Picking a crystal from crystals that contain lead to match a set maximum zone-centre phonon frequency without LO shift

I want to find, among 12 crystals that contain lead, one with a maximum zone-centre phonon frequency without LO shift of 716.8 cm⁻¹ within 20.0 cm⁻¹. Each candidate is calculated separately with SevenNet-0 in SevenNet.

Below is the mean atomic mass of every candidate, known before the search.

```
candidate   structure  mean atomic mass (u)
Li2PdPbO4       I-4m2                  48.9
TiSnPb2Se6       Pmm2                 105.5
SrZrSnPbO6      F-43m                  60.1
PbSO4          Pmn2_1                  50.5
EuPbTe2          R-3m                 153.6
NbPb2BiO6      P4/mmm                  81.2
ZrTi2Pb3O9     P4/mmm                  63.5
Na5Pb2O6        P-31m                  48.1
Ba2TiPbO6        Amm2                  62.6
Nb2PbS           Imm2                 106.3
Hf2SnPbO6        Amm2                  77.9
CdPb5S6          C2/m                 111.7
```

In earlier results for crystals that contain lead, the maximum zone-centre phonon frequency without LO shift is mostly lower when the mean atomic mass is higher. This tells me which candidate to try. For EuPbTe2, my first candidate, I obtain 108.2 cm⁻¹. The value is too low, so the next candidate is NbPb2BiO6, with a lower mean atomic mass of 81.2 u. It yields 725.0 cm⁻¹. That matches the target of 716.8 cm⁻¹ within the tolerance, so I stop here.